Finding the thickness of a film with (110) faces that gives AlAs (zinc blende) a chosen ionisation energy

For AlAs (zinc blende), we look for the thickness of a film with (110) faces at which the ionisation energy comes to 5.634 eV, within 0.002 eV. Each run is a calculation with r2SCAN+rVV10 in VASP. The crystal structures were relaxed beforehand with PBE, a different method from the one used for these values. Calculations are available only at the following settings: 4.1, 8.1, 12.2 and 16.2 Å.

We start at 12.2 Å and obtain 5.641 eV. The value is too high. Since one run cannot tell us in which direction to move, we try a second setting, 8.1 Å, and obtain 5.676 eV.

This takes us further from the target. A run on the other side, at 16.2 Å, gives 5.635 eV. This lies close enough to the target, and we stop here.